# Strain along [010] under uniaxial stress required for a target volume per atom in MnFe2Ni9 (Cmmm)

For MnFe2Ni9 (Cmmm), the strain along [010] under uniaxial stress that gives a volume per atom of 11.241 Å³ within 0.004 Å³ is determined with PBE, using the unnamed code. The available settings are limited to 0, +0.8, +1.6 and +2.4 %.

At 0 %, a value of 11.214 Å³ is obtained in the first run.

Because stretching a crystal usually gives it more volume, and the value so far is too low, the search was moved to +0.8 %. A value of 11.240 Å³ was found. The tolerance is met, and the search is concluded after two runs.